The aim is to find, among 12 crystals of two elements, one with a minimum direct gap of 2.1 eV, within 0.4 eV. Candidates are calculated one at a time with G0W0@PBEsol in VASP. Structures used here come from an earlier relaxation with rev-vdW-DF2.

For every candidate, the mean atomic mass is known in advance:

\begin{tabular}{lr}
\hline
candidate & mean atomic mass (u) \\
\hline
BN (zinc blende) & 12.4 \\
BN (P-6m2) & 12.4 \\
PbCl2 (P6\_3mc) & 92.7 \\
GaTe (R3m) & 98.7 \\
BN (wurtzite) & 12.4 \\
InI (Cmcm) & 120.9 \\
PbI2 (R-3m) & 153.7 \\
TlI (Cmcm) & 165.6 \\
PbSe (rock salt) & 143.1 \\
BN (Fmm2) & 12.4 \\
HgCl2 (R-3m) & 90.5 \\
BN (P6\_3/mmc) & 12.4 \\
\hline
\end{tabular}

In earlier results for crystals of two elements, crystals with a higher mean atomic mass mostly show a smaller minimum direct gap, and the candidates are chosen accordingly.

First, PbSe is calculated, giving 0.7 eV.

Since the result is too low, InI is chosen for its lower mean atomic mass (120.9 u). It gives 1.9 eV.

This is within the tolerance of the target, so this crystal is the one sought.